**Locating the biaxial strain in the (11-20) plane at which Ti2Nb3N5 (R-3m) attains a given strain normal to the plane**

The task is to find the biaxial strain in the (11-20) plane that brings the strain normal to the plane of Ti2Nb3N5 (R-3m) to 0.810 % within 0.080 %. To this end, calculations were performed with PBE in the unnamed plane-wave code. The available settings are limited to -1, -0.5, +0.5 and +1 %, and calculations at intermediate values are not possible.

The initial run was made at +1 % and produced −0.777 %. It is established that a crystal that is stretched in a plane usually gets thinner across it. Given that the value so far is too low, the next setting to examine is +0.5 %, and its result is −0.384 %. On a straight-line estimate through the last two results, the target lies at about −1.02 %. The next run was therefore made at −1 %, the nearest possible setting, and gave 0.806 %. This lies within the tolerance of the target, and the search is concluded after three runs.